Problem: determine the biaxial strain in its plane that gives Zr2Hf2Se3S5 (single layer) a band gap of 0.937 eV ± 0.030 eV. Method: PBE, as run in GPAW 26.7.0. Calculations are available only at the following settings: -1.5, 0, +1.5 and +3 %.

At +3 %, the starting point, the result is 1.107 eV.

An extreme setting was used first, and the value it produced is above the target. Because no setting lies further out, the search proceeds inward to +1.5 %, which gives 0.954 eV. Since this value is within the tolerance, no further run is needed. In total, the search took two runs.